Which of the crystals of space group Cm has the minimum direct gap we want

The goal is to find, among 12 crystals of space group Cm, one with a minimum direct gap of 1.2 eV to within 0.1 eV. We compute the minimum direct gap candidate by candidate, using r2SCAN+D3(BJ) in VASP. What we have to start with is the mean atomic mass of each one:

```
candidate	mean atomic mass (u)
Ga4In2Se3S3	70.1
Mo4Se5S3	72.9
In4Se3S	91.0
WMo2Se3S3	78.8
ScB7N8	14.5
Bi3SbTe3Se3	136.8
Bi3SbTe5S	141.9
GaIn5Se4S2	85.3
Bi2Te2Se	150.4
Sb4Te3Se3	110.7
W3SeS5	87.9
In3SbAsP	95.4
```

Here is what guides the choice: among crystals of space group Cm, a higher mean atomic mass mostly goes with a smaller minimum direct gap, going by earlier results.

Our first calculation is for Mo4Se5S3, which comes to 1.6 eV.

That is too high, so a crystal with a higher mean atomic mass comes next: In3SbAsP, with a mean atomic mass of 95.4 u. It gives 0.2 eV.

From a straight line through the last two results, we'd want a mean atomic mass around 79.3 u. That points to WMo2Se3S3 (78.8 u), with a result of 1.5 eV.

If the change between the last two results were linear, the target would sit at a mean atomic mass of about 82.6 u. Among those left, GaIn5Se4S2 is closest at 85.3 u. It gives 0.9 eV.

Between 78.8 u and 85.3 u: that's the mean atomic mass the wanted crystal should have, judging by the results and the rule we followed. Unfortunately, none of the untried candidates has a mean atomic mass in that interval, so there's nothing left to pick. Of the four runs we made, the one that got nearest was for GaIn5Se4S2, at 0.9 eV.